We seek the biaxial strain in the (0001) plane at which the mean nearest-neighbour distance of MoTeSe (P-6m2) reaches 2.6250 Å within 0.0005 Å, using calculations with PBE+D3(BJ) in VASP. Computations were restricted to 0, +0.5, +1 and +1.5 %.

At +1.5 %, the first run yields 2.6348 Å. The value so far is too high. Since stretching a crystal usually moves its atoms apart, the next setting is +1 %, which gives 2.6315 Å. A straight line through the last two runs reaches the target at about +0.02 %. The nearest available setting, 0 %, gives 2.6251 Å. This lies within tolerance, so the search stops after three runs.

All runs described above are listed below in the order in which they were performed.

\begin{tabular}{lr}
\hline
strain (\%) & mean nearest-neighbour distance (Å) \\
\hline
1.5 & 2.6348 \\
1 & 2.6315 \\
0 & 2.6251 \\
\hline
\end{tabular}